### Search over the biaxial strain in the (0001) plane for a desired minimum direct gap of CaZnO2 (P3m1)

The target is a minimum direct gap of 4.87 eV for CaZnO2 (P3m1), to within 0.02 eV. Runs with PBE0@PBE in GPAW at different values of the biaxial strain in the (0001) plane are used to locate it. These calculations start from structures that had previously been relaxed with PBEsol. Only the settings -2, -1, 0, +1 and +2 % were available for the runs.

We begin at 0 %, which yields 4.80 eV. The first value is too low. A run at +1 % is needed to establish the direction, and it gives 4.72 eV. Drawing a straight line through the two most recent points gives roughly -0.9 % for the target. The closest setting we can use is -1 %, and it yields 4.87 eV. The result is close enough to the target of 4.87 eV, and the search stops after three runs.